We look for a crystal among 11 crystals of space group P2/m with a net spin moment per atom of 1.144 μB. A deviation of up to 0.040 μB is accepted. Each candidate is calculated separately with SIESTA at the PBE level. Earlier calculations cover the mean nearest-neighbour distance of each candidate. The values are collected in this table.

| candidate | mean nearest-neighbour distance (Å) |
|---|---|
| NaNbCrS4 | 2.49 |
| TiTaV2O8 | 1.95 |
| NaCrTeS4 | 2.54 |
| FeNiPtIr | 2.64 |
| FeCoNiPt | 2.58 |
| HfTiNbVN4 | 2.18 |
| TiV3O8 | 1.92 |
| TiTa2VO8 | 1.99 |
| Hf2TiVN4 | 2.19 |
| NaCrWS4 | 2.47 |
| TiTa3O8 | 2.01 |

The choice is guided by earlier results for crystals of space group P2/m. They show that a larger mean nearest-neighbour distance mostly comes with a larger net spin moment per atom.

Candidate 1 is FeCoNiPt. It gives 1.404 μB. Since the value is too high, we look for a smaller mean nearest-neighbour distance. NaCrWS4 has 2.47 Å. It gives 0.244 μB. A straight line through the last two results puts the target at a mean nearest-neighbour distance of about 2.56 Å. Of the remaining candidates, NaCrTeS4 comes nearest (2.54 Å). It gives 0.428 μB. After three runs, the search ends without a match. The results point to a mean nearest-neighbour distance between 2.54 Å and 2.58 Å for the wanted crystal. No candidate left to try has a mean nearest-neighbour distance in that window. The nearest value came from FeCoNiPt, with 1.404 μB.